We search 14 crystals that contain phosphorus for a mean nearest-neighbour distance of 2.5583 Å, allowing a tolerance of 0.0200 Å. Each candidate is treated individually with SIESTA 5.4.2 at the LDA level.

For every candidate, the mean atomic mass is available beforehand and is summarized in the table.

| candidate | mean atomic mass (u) |
|---|---|
| Ru2P (antifluorite) | 77.70 |
| Cu3PS4 (I-42m) | 43.73 |
| Bi8PSe3 (P3m1) | 161.64 |
| AlGa4P3N2 (R3m) | 42.68 |
| CdSnP2 (I-42d) | 73.27 |
| AlInP2 (P-4m2) | 50.94 |
| AlIn6As3P4 (R3m) | 76.04 |
| Al2BP3 (Imm2) | 26.28 |
| In4As3P (I2_12_12_1) | 89.38 |
| Ga4AsPN2 (Imm2) | 51.60 |
| GaBP2 (P3m1) | 35.62 |
| CdSnAsP (I2_12_12_1) | 84.25 |
| InCuPI (I2_12_12_1) | 84.06 |
| B3AsPN (P3m1) | 25.39 |

Among crystals that contain phosphorus, previous calculations indicate that a higher mean atomic mass generally accompanies a larger mean nearest-neighbour distance, and the selection is made accordingly.

Calculation of the mean nearest-neighbour distance of Ru2P, the first candidate, gives 2.3675 Å.

This result is too low, so a crystal with a higher mean atomic mass is chosen next: In4As3P, with a mean atomic mass of 89.38 u. It gives 2.5845 Å.

A linear estimate places the target at a mean atomic mass of about 87.97 u. Among the candidates still available, CdSnAsP (84.25 u) lies nearest and returns 2.5488 Å.

This identifies the crystal sought, and no further candidates need to be examined.